The task is to find the strain along [0001] under uniaxial stress at which Ru (hcp) has a c-axis Drude plasma energy of 9.42 eV. A deviation of 0.01 eV is allowed. Each run is a calculation with PBEsol, done in VASP 6.6.1. The allowed settings are -2, -1, 0, +1 and +2 %. We cannot run a calculation at any other setting.

The first setting is −2 %. The value there is 9.66 eV. Step 2. The value from the first run is too high. That run used an end setting, so all remaining settings lie on one side of it. We take −1 % next. The result is 9.63 eV. The direction was right. The step was too small. A run at +1 % gives 9.49 eV. A straight line through the last two runs reaches the target at about +2.0 %. The nearest setting available is +2 %. It gives 9.42 eV. The result lies within the tolerance. We are done after four runs.